# Finding the biaxial strain in the (100) plane at which SrSnO3 (I4/mcm) reaches a target mean nearest-neighbour distance

The mean nearest-neighbour distance of SrSnO3 (I4/mcm) is to be brought to 2.13 Å, within 0.01 Å. The required biaxial strain in the (100) plane is found by runs with rigid-ion Morse, done in LAMMPS. Runs are possible only at -3, -1.5, 0, +1.5 and +3 %.

The search is started at +3 %. The result is 2.20 Å. The present value is too high. The side to search is set by a known relation: stretching a crystal usually moves its atoms apart. Accordingly +1.5 % is used. It yields 2.19 Å. The target is approached but not reached. A run further on, at 0 %, gives 2.17 Å. By a linear estimate, about -3.0 % is needed. This is rounded to -3 %. There, 2.13 Å is obtained. This lies within the tolerance of the target. The search is finished after four runs.